# Locating the biaxial strain in its plane at which W3MoTeS7 (single layer) reaches a set mean nearest-neighbour distance

The aim is to find the biaxial strain in its plane at which W3MoTeS7 (single layer) has a mean nearest-neighbour distance of 2.44 Å, to within 0.01 Å. Calculations use Stillinger-Weber in LAMMPS. Runs are possible only at -2.4, -1.2, 0, +1.2 and +2.4 %, so the answer is limited to these settings.

At 0 %, the first result is 2.41 Å. The value so far is too low. Since stretching a crystal usually moves its atoms apart, the next run moves to +1.2 %. It gives 2.42 Å. The straight line through the last two results meets the target at roughly +3.6 %. Running at the nearest setting, +2.4 %, gives 2.44 Å. With this, the target is met and the search is complete.